For Sr2CaF6 (Immm), the pressure is sought that gives a lattice parameter a of 3.8561 Å, with a tolerance of 0.0090 Å. All runs use PBEsol in the unnamed code. The available settings are limited to 0, 5, 10 and 15 GPa, and each run uses one of these.

First setting: 0 GPa. Result: 3.9980 Å. At this stage the result is too high, and pressure usually shortens the lattice parameters. Setting 5 GPa is therefore run next. It gives 3.9205 Å. On a linear estimate the target lies at about 9.2 GPa. Of the settings available, 10 GPa is nearest. It gives 3.8597 Å. This meets the target of 3.8561 Å within the tolerance, and the search stops here.